For AlGa2In2P5 (Cm), the share of P replaced by As giving a density of 4.4 g/cm³ within 0.1 g/cm³ is searched for, using PBEsol as implemented in VASP. The settings considered here are restricted to 0, 40, 60, 80 and 100 %.

An initial run is made at 100 % and results in 5.2 g/cm³.

The first calculation used the setting at one end of the range and gave a value above the target. The search was accordingly restricted to the remaining side, where 60 % yielded 4.8 g/cm³.

Although the value moved toward the target, it did not reach it, and the search is continued at 0 %, which gives 4.1 g/cm³.

A straight line through the last two runs reaches the target at about 26 %. The nearest available setting, 40 %, gives 4.6 g/cm³.

None of the available settings reproduces 4.4 g/cm³ within the tolerance. It lies between the values for the adjacent settings 0 % and 40 %, of which 40 % is the closer, with 4.6 g/cm³. A straight line through both results reaches the target at approximately 24 %.